At what share of In replaced by Al does In2O3 (R-3c) reach a shear modulus of 56.9 GPa, within 4.0 GPa? To find out, I run calculations with SevenNet-l3i5 in SevenNet 0.13.0. Runs are possible only at the following settings: 0, 25, 50, 75 and 100 %.

Starting at 50 %, the calculation gives 91.9 GPa.

Too high so far. Since a single run gives no direction, a second one follows at 0 %, with 57.7 GPa. This lies within the tolerance of the target, so the search ends here.